Goal: a density of 2.363 g/cm³ for Na5PF2 (P4/mmm), within 0.030 g/cm³, set by pressure. All runs are PBE+D3(BJ) calculations in VASP. Only the following settings are available for runs: 0, 3, 6, 9 and 12 GPa.

A first calculation at 12 GPa yields 2.597 g/cm³.

The current value is too high, and pressure raises the density. The search therefore moves to 6 GPa. The result there is 2.349 g/cm³.

That meets the target within the tolerance. The search stops here after two runs.